At which biaxial strain in the (001) plane does the lattice thermal conductivity at 300 K of CaTe (rock salt) reach 11.9 W/(m K), within 0.3 W/(m K)? We answer this with PBEsol calculations in VASP. Runs are possible only at -3.6, -2.4, -1.2 and 0 %, so the answer is limited to these settings.

We start at 0 % and obtain 10.2 W/(m K). Run one was made at the edge of the available settings. Its value was too low, which leaves settings on one side only. Setting -2.4 % comes next and gives 14.5 W/(m K). From the last two runs, a linear estimate gives -0.9 %. At -1.2 %, the closest available setting, the result is 12.0 W/(m K). This is within the tolerance, so the search stops here.